Among 10 films that contain gold, one with an ionisation energy of 6.52 eV, within 0.07 eV, was sought. Each candidate was calculated in turn with PBE in VASP. The candidates, with their mean nearest-neighbour distance from earlier calculations, were as follows.

```
candidate            crystal structure                     film  mean nearest-neighbour distance (Å)
CrAuS2(11-20)                     R-3m                    7.1 Å                                2.311
Cs3RbAg2Au6Se6(010)                  –  11 Å, Ag at the surface                                2.689
AuSbTe2(11-20)                     R3m                    4.1 Å                                2.702
InAuTeSe(11-20)                    R3m                    9.1 Å                                2.621
LuAuSn(110)               half-Heusler                    4.7 Å                                2.793
ScAuGe(110)               half-Heusler                    4.4 Å                                2.655
Au2O3(010)                        Fdd2                   13.0 Å                                1.992
Cs3RbK2Au6Se6(010)                   –   11 Å, K at the surface                                2.800
Cs3RbNa2Au6Se6(010)                  –  11 Å, Na at the surface                                2.758
InAuAsCl(100)                   Pmn2_1                    4.1 Å                                2.516
```

For films that contain gold, a larger mean nearest-neighbour distance had mostly gone with a lower ionisation energy in earlier results, and this was used to decide which candidate to try.

First, Cs3RbNa2Au6Se6(010) was calculated: 4.25 eV. Since the value fell short of the target, Au2O3(010), with its smaller mean nearest-neighbour distance of 1.992 Å, was taken next, giving 6.55 eV. Its result matched 6.52 eV within the tolerance, which made it the crystal looked for.